**Selecting sheets that contain chlorine by their ionisation energy**

The aim was to find which of 10 sheets that contain chlorine has an ionisation energy of 8.25 eV, within 0.10 eV. Candidates were calculated one after another using HSE06 in VASP 6.6.1. The calculations used structures that had previously been relaxed with PBE.

The band gap of each candidate is known from earlier calculations and is listed below.

| candidate | band gap (eV) |
|---|---|
| Cu2Te4BrCl | 1.81 |
| LiInCl4 | 4.89 |
| MgZnCd2Cl8 | 5.57 |
| NiCl2 | 4.18 |
| GaCl3 | 5.34 |
| In2ICl | 2.64 |
| LiScCl4 | 4.65 |
| YCl3 | 6.60 |
| CuAuCl2O4 | 1.83 |
| Pb3Br4Cl2 | 3.75 |

In earlier results for sheets that contain chlorine, crystals whose band gap is larger mostly have a higher ionisation energy. We rely on this trend when selecting candidates.

1. The first candidate was Pb3Br4Cl2, with an ionisation energy of 7.76 eV.
2. To raise the result, the next candidate needed a larger band gap. NiCl2, with 4.18 eV, gave 8.20 eV.

It is therefore the crystal that was looked for. The search required two runs.